This workflow searches 9 crystals with the half-Heusler structure for an elastic constant C12 of 41.5 GPa, accepting results within 4.0 GPa. Each candidate is calculated in turn with LDA in GPAW. The formation energy of each candidate is known from earlier calculations and is listed below.

| candidate | formation energy (eV/atom) |
|---|---|
| TiIrSb | −0.81 |
| HfRhAs | −0.99 |
| CaLiBi | −0.77 |
| TiCoP | −1.17 |
| ScRhS | −1.17 |
| YZnPb | −0.34 |
| ScRhSe | −1.11 |
| TiAlAu | −0.51 |
| TiPdGe | −0.69 |

The choice of candidate is guided by earlier results for crystals with the half-Heusler structure: in these, the formation energy and elastic constant C12 mostly move in opposite directions, so a higher formation energy points to a lower elastic constant C12. The calculation for ScRhS, the first candidate, yields an elastic constant C12 of 127.7 GPa. Since the value is too high, TiPdGe is tried next because of its higher formation energy of −0.69 eV/atom. Its result is 138.6 GPa. Unexpectedly, TiPdGe moves the result away from the target, indicating that more than the formation energy is at work. Further candidates are therefore calculated. Since the value is too high, YZnPb is tried next because of its higher formation energy of −0.34 eV/atom. Its result is 43.4 GPa. That matches the target within the tolerance, and the search stops.